At which biaxial strain in the (001) plane does the minimum direct gap of BaSrTi2O6 (P4/mmm) reach 2.15 eV, within 0.01 eV? We answer this with TPSS calculations in VASP. The crystal structures had been relaxed with r2SCAN before these calculations. The settings available for the runs are -0.8, 0, +0.8 and +1.6 %, and no others.

The search opens with a run at +1.6 %, which gives 2.06 eV. The value from the first run, made at the extreme setting, is too low. With only one direction left, we take 0 % next. The result is 2.12 eV. The linear estimate from the last two runs puts the target near -0.80 %. We run at -0.8 %, the closest setting available, and get 2.15 eV. The value lies within the tolerance of the target, so no further runs are needed.